**Co5Pd3 (C2/m): volume per atom against strain along [010] under uniaxial stress**

We search for the strain along [010] under uniaxial stress that brings the volume per atom of Co5Pd3 (C2/m) to 12.58 Å³. The tolerance is 0.01 Å³. All runs use MEAM in LAMMPS 22 Jul 2025. We can run at -4.5, -3, -1.5 and 0 %. No other settings are possible.

At 0 %, the first run yields 12.74 Å³.

The current value is too high. The next setting follows from physics, because stretching a crystal usually gives it more volume. We choose -1.5 %. It yields 12.66 Å³.

A linear estimate from the last two runs points to about -3.0 %. We run at -3 %, the closest setting available. The result is 12.58 Å³.

This is close enough to the target of 12.58 Å³. The search is complete.